# Crystals that contain mercury: identification of a crystal with a specified effective electron mass

Calculations with PBEsol in VASP were performed for one candidate at a time, to identify which of 11 crystals that contain mercury has an effective electron mass of 0.25 mₑ within 0.02 mₑ. For each candidate, the band gap is available from earlier calculations and is given in the following table.

```
candidate      structure  band gap (eV)
Cd4HgTe5             I-4          0.348
Cs2Y2Hg2Se3S3         Cm          1.561
Zn3Cd2HgS6            Pm          0.997
MgCd3HgS5            R3m          0.657
Zn2CdHg2PbS6          P1          0.682
Ag6HgCl8           Fm-3m          0.755
Zn3HgTe4              Cm          0.572
Zn3HgSe4              Cm          0.450
MgCdHg4Se6            C2          0.653
Mg2HgSeS2           Imm2          1.278
CaMg2Hg3O6          C2/m          2.091
```

Earlier results for crystals that contain mercury show that those with a larger band gap mostly have a larger effective electron mass. This trend guided the choice of candidates.

1. The calculation for Zn3HgTe4, taken first, yields 0.05 mₑ.
2. This is below the target, so a crystal with a larger band gap was chosen next: Zn3Cd2HgS6, whose band gap is 0.997 eV. It gives 0.12 mₑ.
3. Too low. Moving to a larger band gap, the next candidate is Mg2HgSeS2 (1.278 eV), which yields 0.18 mₑ.
4. From a straight line through the previous two results, the target corresponds to a band gap of about 1.606 eV. Cs2Y2Hg2Se3S3, at 1.561 eV, is nearest among those left. Its result is 0.25 mₑ.

The result matches the target of 0.25 mₑ within the tolerance, so this is the crystal sought.